The task is to pick from 9 crystals of three elements the one whose band gap is 2.7 eV, to within 0.1 eV. Each candidate in turn is calculated with LDA, using GPAW. Before these calculations, each structure was relaxed with HSE06+D3.

The mean atomic mass of every candidate is known in advance. It is listed below.

```
candidate  structure  mean atomic mass (u)
AgC2N3          Cmcm                    29
Bi2TeSe2        R-3m                   141
Zr3HfS8         R-3m                    59
ZrTiS4          C2/m                    45
GeSeS             Pc                    61
CaCl2O4         Ccce                    25
Bi2Se2S         R-3m                   122
ScNbF8          Amm2                    29
Al3GaTe10         P1                   102
```

For crystals of three elements, earlier results show that a higher mean atomic mass mostly goes with a smaller band gap. This guides the choice.

1. First comes Bi2Se2S, with a result of 0.3 eV.
2. That is too low. So we take a crystal with a lower mean atomic mass: ZrTiS4, at 45 u. It gives 0.2 eV.
3. The result for ZrTiS4 went the wrong way. The mean atomic mass does not fully control the result. The search continues. Since the value is too low, the next candidate has a lower mean atomic mass. That is CaCl2O4, with 25 u. Its result is 2.7 eV.

This is the crystal we looked for.